Searching crystals of two elements for a crystal with the wanted band gap

Among 8 crystals of two elements, I look for one with a band gap of 5.91 eV, within 0.20 eV, calculating one candidate at a time with r2SCAN+D3(BJ) in the unnamed code. Here is the known mean atomic mass of every candidate.

```
candidate    structure  mean atomic mass (u)
Hf2Si           I4/mcm                 128.4
InSe         rock salt                  96.9
BH3             P2_1/c                   3.5
PbS        zinc blende                 119.6
NaI        zinc blende                  74.9
PtSe2        CdI2 type                 117.7
NaF        zinc blende                  21.0
MnS          rock salt                  43.5
```

For crystals of two elements, earlier results show the band gap mostly falling as the mean atomic mass rises. I use this to pick the next candidate.

The first candidate is PbS, with a band gap of 1.07 eV. That is too low, so I take a crystal with a lower mean atomic mass next: MnS, whose mean atomic mass is 43.5 u. It gives 0.00 eV. Against the rule of thumb, MnS takes me further from the target. Clearly more than the mean atomic mass matters. Since the result lies below the target, I pick BH3, whose mean atomic mass is lower at 3.5 u. It gives 5.84 eV. This meets the target 5.91 eV within the tolerance, and the search ends with this crystal.